Determination of the share of O replaced by H at which ZnO (zinc blende) attains a specified lattice parameter a

At which share of O replaced by H does the lattice parameter a of ZnO (zinc blende) come to 4.5174 Å, to within 0.0020 Å? This is answered here by PET-OMAD-S calculations using UPET. The available settings are restricted to 0, 6.25, 12.5 and 25 %.

A first calculation is made at 0 %, with the result 4.5524 Å. The first run was made at an extreme of the available settings, and the value obtained was too high. Only the settings on one side therefore remain, and 12.5 % is taken next. It gives 4.5484 Å. The result moved toward the target without reaching it. Continuing to 25 % gives 4.5178 Å. Agreement with the target within the tolerance is reached, and the search is closed, three runs having been made.